Goal: an electron affinity of 3.798 eV for GaSe (P-6m2), within 0.010 eV, by choice of number of layers. The runs are done with PBE+D3(BJ) in VASP 6.6.1. The calculations can be set up for the following settings and no others: 1, 2, 3 and 4 layers.

The first run, at 4 layers, gives 4.066 eV. The first result, taken at an end of the range, was too high. This leaves only one direction open. Running with 2 layers gives 3.949 eV.

The last step went the right way but not far enough. The next run, at 1 layer, gives 3.800 eV. The value is close enough to the target, so the search ends after three runs.

The table gives each of these runs in the order in which they were carried out.

| layers | electron affinity (eV) |
|---|---|
| 4 | 4.066 |
| 2 | 3.949 |
| 1 | 3.800 |